Strain along [010] under uniaxial stress as a control on the maximum zone-centre phonon frequency without LO shift of OsP2 (Pnnm)

The task is to find the strain along [010] under uniaxial stress at which the maximum zone-centre phonon frequency without LO shift of OsP2 (Pnnm) reaches 531 cm⁻¹, within 1 cm⁻¹, using r2SCAN calculations in the unnamed plane-wave code. Runs are possible at -0.8, 0, +0.8 and +1.6 % only, so the answer has to be one of these settings.

At -0.8 %, the first run yields 544 cm⁻¹.

A value above the target came from the very first run, which used an extreme setting. Only the settings on the opposite side are left, and 0 % is tried next, giving 538 cm⁻¹.

According to a straight line through the two latest runs, the target should be met near +0.93 %. The nearest setting, +0.8 %, gives 531 cm⁻¹.

Here the target of 531 cm⁻¹ is met within the tolerance, after three runs in total.